Which of 11 crystals of space group P31m that contain nitrogen has a density of 6.357 g/cm³, within 0.080 g/cm³? We answer this one candidate at a time. Each calculation uses PET-MAD-S 1.6 in UPET 0.3.1. Below, each candidate appears with its known mean atomic mass.

```
candidate	mean atomic mass (u)
TiWN	81.9
ScAl2In3N6	44.0
Ga6As5N	67.2
ScAl2Ga3N6	32.7
Al3Ga2InN6	34.9
Al3Ga2BN6	26.3
AlGa3In2N6	45.8
Al9GaIn2N12	29.6
Sc5AlN6	28.0
ScIn5N6	58.6
Y2Ga3InN6	48.8
```

For crystals of space group P31m that contain nitrogen, mean atomic masses and densities mostly rise together in earlier results. So a higher mean atomic mass points to a higher density. The choice follows this rule.

We start with AlGa3In2N6. The result is 6.090 g/cm³.

Too low. The next candidate needs a higher mean atomic mass. We take Y2Ga3InN6, at 48.8 u. The result is 5.651 g/cm³.

This result of Y2Ga3InN6 runs against the guide. So the mean atomic mass is not the only thing that counts. We go on with the search. We're below the target, so we pick ScIn5N6, whose mean atomic mass of 58.6 u is higher. That gives 6.308 g/cm³.

That is the crystal we wanted. The search took three runs.